Our task is to find the strain along [0001] under uniaxial stress that brings the uniaxial stress of Zn2SiGeSe6 (R3) to 0.26 GPa, within 0.05 GPa. Each trial is a calculation with r2SCAN+D3(BJ), run in the unnamed code. Runs can only be made at -1.5, -0.75, +0.75 and +1.5 %.

A first calculation at -0.75 % gives -0.28 GPa. Here the result is too low. Since more stretching needs more tensile stress, we can tell where to look rather than guess. The next run uses +0.75 %, and it yields 0.26 GPa. The result lies within the tolerance, so no further runs are needed.